We want to find the strain along [0001] under uniaxial stress at which Mg2TiSiO6 (R3) has a volume per atom of 9.49 Å³, with a tolerance of 0.01 Å³. To do this, we run PBEsol calculations in VASP at several settings. The available settings are -3.6, -2.4, -1.2 and 0 %. Any answer therefore has to be one of these values.

At -3.6 %, the starting point, the calculation yields 9.27 Å³. The result so far is too low. Since stretching a crystal usually gives it more volume, the next setting should lie on the side that corrects this, so we ran -1.2 %, which gave 9.41 Å³. A linear estimate from the last two runs puts the target at roughly +0.2 %. The nearest setting available is 0 %, and the run there yields 9.49 Å³. The value is within the tolerance, which completes the search after three runs.